# BiSb3Te6 (single layer) and the biaxial strain in its plane needed for a target mean nearest-neighbour distance

We look for the biaxial strain in its plane that brings the mean nearest-neighbour distance of BiSb3Te6 (single layer) to 3.0591 Å, within 0.0008 Å, using PET-OMat-S calculations in UPET. Only the settings 0, +1, +2 and +3 % are available for calculation.

Starting at +3 %, we get 3.0629 Å.

So far the result is too high, and physics points the way: stretching a crystal usually moves its atoms apart. The search therefore tries +1 % and obtains 3.0531 Å.

Drawing a straight line through the two latest points puts the target near +2.2 %. At +2 %, the nearest setting we can use, the value is 3.0595 Å.

The value falls inside the tolerance around the target, which ends the search after three runs.

The table that follows brings the runs together in the order in which we performed them.

| strain (%) | mean nearest-neighbour distance (Å) |
|---|---|
| 3 | 3.0629 |
| 1 | 3.0531 |
| 2 | 3.0595 |